We look for the biaxial strain in the (001) plane that brings the volume per atom of SiGe (zinc blende) to 21.016 Å³, allowing a deviation of 0.030 Å³. The runs are PET-OMAD-S calculations carried out in UPET 0.3.1. Here the available settings are -2.25, -1.5, -0.75 and 0 %, and results exist for no others.

A first calculation at 0 % yields 21.202 Å³.
We know that stretching a crystal usually gives it more volume. With the value so far too high, this tells us to continue with -1.5 %, and that run yields 20.841 Å³.
The linear estimate from the last two runs is about -0.77 %, so the next run is at the nearest available setting, -0.75 %. It gives 21.024 Å³.
This meets the target of 21.016 Å³ within the tolerance, which ends the search.